Finding a crystal with a given defect formation energy among point defects in crystals that contain yttrium

Here it is shown how one of 10 point defects in crystals that contain yttrium can be found with a defect formation energy within 0.60 eV of 13.15 eV. Each calculation is made with SevenNet-l3i5 in SevenNet and covers a single candidate. Earlier calculations have provided the outward shift of the neighbours of all candidates. They are collected in the following table.

| candidate | crystal structure | defect | mean outward shift of neighbours (Å) |
|---|---|---|---|
| LaYH6O6 | P-6 | H vacancy (site 2 of 2), cell of 27 atoms | 0.18 |
| YSc4N5 | C2/m | Sc vacancy (site 1 of 2), cell of 29 atoms | 0.19 |
| YAlO3 | R32 | O vacancy (next to 2 Al and 2 Y), cell of 39 atoms | -0.02 |
| LaLuY2O6 | P3m1 | O vacancy (next to 3 La, 6 O and 3 Y), cell of 29 atoms | 0.01 |
| YNbO4 | P2/c | Y vacancy, cell of 23 atoms | 0.28 |
| YCu4Au | F-43m | Y-on-Cu antisite, cell of 24 atoms | 0.11 |
| YScSi2O7 | C2/m | O vacancy (site 5 of 5), cell of 43 atoms | -0.27 |
| Y2InN3 | I4/mmm | Y-on-In antisite, cell of 30 atoms | 0.00 |
| Y2Ti2O7 | Fd-3m | Ti vacancy, cell of 43 atoms | 0.24 |
| YAu | CsCl type | Au-on-Y antisite, cell of 32 atoms | 0.15 |

Among point defects in crystals that contain yttrium, a larger outward shift of the neighbours has mostly been found together with a higher defect formation energy in earlier results. The search is guided by this rule.

The first candidate is the Au-on-Y antisite in YAu, for which a defect formation energy of -1.08 eV is obtained. A larger outward shift of the neighbours should bring the value up, so the Y vacancy in YNbO4 is chosen, with 0.28 Å. Its result is 12.77 eV. Since the result is close enough to the target, 13.15 eV, this crystal is taken as the answer.